**Finding the thickness of a film with (11-20) faces that gives ZnCd3Se4 (P3m1) a chosen band gap**

I tried to determine the thickness of a film with (11-20) faces at which ZnCd3Se4 (P3m1) reaches a band gap of 2.293 eV, allowing a deviation of 0.040 eV. All runs were done with PBEsol in VASP 6.6.1. I could only run the calculations at 4.2, 6.3, 8.4 and 10.5 Å.

The first calculation was at 6.3 Å, and the result was 1.846 eV.

The value was below the target, but with only one run I did not know in which direction to change the setting. I therefore tried 8.4 Å next and got 1.656 eV.

To correct the wrong direction of the last step, I ran 4.2 Å next and obtained 2.269 eV.

The result is within the tolerance, which ended the search after three runs.